# Adjusting strain along [100] under uniaxial stress to reach a target volume per atom for Au4Br2N3Cl (C2)

To identify the strain along [100] under uniaxial stress giving a volume per atom of 19.631 Å³ (tolerance 0.020 Å³) for Au4Br2N3Cl (C2), we performed r2SCAN calculations in VASP at several settings. Runs are available at -3, -1.5, 0, +1.5 and +3 % and at no other settings.

A calculation at 0 % gives a value of 19.841 Å³. The current value is too high. As stretching a crystal usually gives it more volume, the appropriate next setting is -1.5 %, and this yields 19.742 Å³. A straight line through the last two runs reaches the target at about -3.2 %. The nearest available setting is -3 %, which gives 19.636 Å³. With the target of 19.631 Å³ now matched within the tolerance, the search ends after three runs.